**Which value of the pressure gives CoCu2SiS4 (I-42m) the wanted lattice parameter a**

Using PBEsol in VASP, we searched for the pressure at which CoCu2SiS4 (I-42m) has a lattice parameter a of 4.9595 Å, within 0.0080 Å. Only 0, 2.5, 5 and 10 GPa are available as settings for the runs.

Starting at 0 GPa, we obtain 5.1127 Å. The current result is too high. Because pressure usually shortens the lattice parameters, the search moved to 2.5 GPa, which gave 5.0694 Å.

A straight line through the last two runs points to about 8.8 GPa. The run at 10 GPa, the nearest setting, gives 4.9625 Å. This meets the target within the tolerance. The search required three runs.

Each run from the steps above is given in the table below, in the order performed.

| pressure (GPa) | a (Å) |
|---|---|
| 0 | 5.1127 |
| 2.5 | 5.0694 |
| 10 | 4.9625 |